### Finding the pressure that gives AlB3N4 (Pmm2) a wanted band gap

At which pressure does the band gap of AlB3N4 (Pmm2) reach 2.045 eV, within 0.020 eV? We answer this with PBE+D3(BJ) calculations in GPAW. Only the settings 0, 1, 2, 3 and 4 GPa are available for runs.

The search begins at 1 GPa, which gives 2.170 eV. We are too high, and a single run says nothing about the direction. So we also run at 0 GPa, which gives 2.305 eV.

A linear estimate from the last two runs points to about 1.9 GPa, so we run at 2 GPa, the closest setting, and get 2.057 eV. 2.057 eV at 2 GPa meets the target. In total we needed three runs.